For BiSbN2Cl2 (Cmmm), the aim is a lattice parameter b of 10.12 Å, within 0.01 Å, and the pressure needed for it is sought through calculations with PBE in VASP 6.6.1. Runs could be performed at 0, 1.5, 3 and 4.5 GPa and at no other settings.

To begin with, a run at 0 GPa gives 10.21 Å. The value so far was too high. Since pressure usually shortens the lattice parameters, the next run moved to 1.5 GPa, which gave 10.12 Å. That result is within the tolerance, and no further runs were needed.